The question was which pressure gave Sn3Se4S2 (R3) a band gap of 0.398 eV, within 0.010 eV. It was answered with calculations using PBE+D3(BJ) in Quantum ESPRESSO. The set of settings at which runs could be made was restricted to 0, 0.5, 1, 1.5 and 2 GPa.

The first run, at 0.5 GPa, gave 0.467 eV. The result was too high. With only one point, the direction was unknown, so 0 GPa was tried next, and it gave 0.539 eV. Following a straight line through the last two points, the target was expected at about 0.98 GPa. The next run, at 1 GPa, gave 0.403 eV. The tolerance was met at this point, and the search ended.